### Candidate selection for a required formation energy among crystals that contain rhenium

The task is to find which of 11 crystals that contain rhenium has a formation energy of -0.22 eV/atom, to within 0.02 eV/atom. The formation energy is calculated for one candidate at a time with PBE+D3(BJ) in VASP 6.6.1. Earlier calculations give the following values of mean nearest-neighbour distance for the candidates.

\begin{tabular}{lr}
\hline
candidate & mean nearest-neighbour distance (Å) \\
\hline
ReWTe2S2 (P3m1) & 2.5098 \\
ReMoSe4 (C2/m) & 2.5135 \\
Re3MoTe8 (Pm) & 2.6829 \\
VReTe3S (P3m1) & 2.5808 \\
TaReS4 (P-6m2) & 2.4253 \\
ReMoSe4 (P2\_1/m) & 2.5164 \\
Ti2Re2TeSe7 (Pm) & 2.5413 \\
ReW2MoSe8 (Pm) & 2.5314 \\
ReW3Se2S6 (Cm) & 2.4238 \\
TaReMo2Te4S4 (Pm) & 2.5044 \\
ReMoTeSeS2 (Pm) & 2.4609 \\
\hline
\end{tabular}

In crystals that contain rhenium, earlier calculations show the formation energy tending to be higher when the mean nearest-neighbour distance is larger. Candidates are chosen with this in mind. The first calculation, for Re3MoTe8, yields -0.04 eV/atom. Being too high, this points towards a smaller mean nearest-neighbour distance. The candidate VReTe3S, with a mean nearest-neighbour distance of 2.5808 Å, gives -0.23 eV/atom. That identifies the crystal sought. The search is complete after two runs.